We calculate the minimum direct gap of 10 crystals that contain arsenic one after another, with LDA (VWN) in FLEUR MaX-R8.1, until one lands within 0.1 eV of 3.2 eV. The geometries are those relaxed beforehand with PBE.

The table gives the known mean atomic mass of each candidate.

```
candidate    structure  mean atomic mass (u)
GaAlAs2           P3m1                 61.64
Al2AsP            P3m1                 39.96
Al2SbAs           P3m1                 62.66
ScAlAs2           P3m1                 55.45
Al3Sb2As          P3m1                 66.56
Ga5As2P3           R3m                 59.14
AuAsO2            R-3m                 75.97
AlBAs2            P3m1                 46.91
BAs        zinc blende                 42.87
Al2GaAsP2         P3m1                 43.43
```

Among crystals that contain arsenic, earlier results show that a higher mean atomic mass mostly goes with a smaller minimum direct gap. This guides the choice.

The search begins with Al3Sb2As, whose minimum direct gap is 0.2 eV. The result falls short of the target. We move to a lower mean atomic mass and pick BAs (42.87 u), which gives 3.2 eV. That is within the tolerance, so this crystal is the one sought. The search stops here.